The mean nearest-neighbour distance of TiN (rock salt) as a function of biaxial strain in the (110) plane

For TiN (rock salt), we search for the biaxial strain in the (110) plane that gives a mean nearest-neighbour distance of 2.098 Å within 0.002 Å. The runs use MEAM in LAMMPS 22 Jul 2025. Calculations are available only at -1, 0, +1 and +2 %.

The search begins at 0 %, with a result of 2.119 Å.

So far the value is too high. The next setting is -1 %, chosen because stretching a crystal usually moves its atoms apart. It gives 2.098 Å.

The result lies within the tolerance. The search ends after two runs.